Screening crystals of three elements for a target band gap

The search covers 9 crystals of three elements. For each candidate, PySCF calculates the band gap with HSE06. The target is 0.56 eV, with a tolerance of 0.04 eV. Structure relaxation was done in a separate step with r2SCAN+D3(BJ). Each candidate's mean atomic mass is available before the search starts. The values are as follows.

| candidate | mean atomic mass (u) |
|---|---|
| GaIn3S4 (P3m1) | 67.80 |
| MoTeSe (P-3m1) | 100.84 |
| TiSnS4 (P3m1) | 49.14 |
| In2Se2S (P-3m1) | 83.93 |
| GeSeS (P3m1) | 61.22 |
| SnSeS (P6_3mc) | 76.58 |
| La2GeI2 (R-3m) | 120.85 |
| Al4Se3S (P3m1) | 47.11 |
| Sb2Te2Se (R3m) | 115.54 |

Earlier results cover crystals of three elements. They show that a higher mean atomic mass mostly comes with a smaller band gap. The workflow uses this to pick candidates.

The first calculation is for TiSnS4. The band gap is 1.20 eV. The value is too high. In2Se2S is calculated next, because its mean atomic mass of 83.93 u is higher. The result is 0.75 eV. The last two results define a straight line in mean atomic mass. This line meets the target near 98.62 u. MoTeSe is nearest to that, at 100.84 u, and gives 0.87 eV. For MoTeSe, the value went the wrong way. The mean atomic mass alone does not determine the result. The search goes on. Since the value is too high, the next crystal needs a higher mean atomic mass. La2GeI2 has a mean atomic mass of 120.85 u. Its calculated value is 0.57 eV. This crystal meets the tolerance. The search among candidates is complete.